Selecting a crystal by bulk modulus from crystals of space group P-4m2 that contain arsenic

A bulk modulus of 41.28 GPa, within 0.60 GPa, is the target for a search among 9 crystals of space group P-4m2 that contain arsenic. The calculations use SevenNet-l3i5 in SevenNet 0.13.0, one candidate after another. The formation energy of each candidate is known from earlier calculations and is listed below.

```
candidate	formation energy (eV/atom)
AlGa3Sb2As2	-0.23
AlGa3As2P2	-0.44
GaAlAs2	-0.43
In3AgAs2Se2	-0.34
In2SbAs	-0.16
In6SbAs2P3	-0.21
Ga2SbAs	-0.22
Al2SbAs	-0.30
In2AsP	-0.24
```

Among crystals of space group P-4m2 that contain arsenic, a higher formation energy has mostly gone with a lower bulk modulus in earlier results, and the search uses this as a guide.

The first candidate is In6SbAs2P3, with a bulk modulus of 47.97 GPa.

Too high, so the search moves to a higher formation energy. The choice is In2SbAs, with -0.16 eV/atom, which gives 41.30 GPa.

This is the crystal that was looked for, and the search stops here.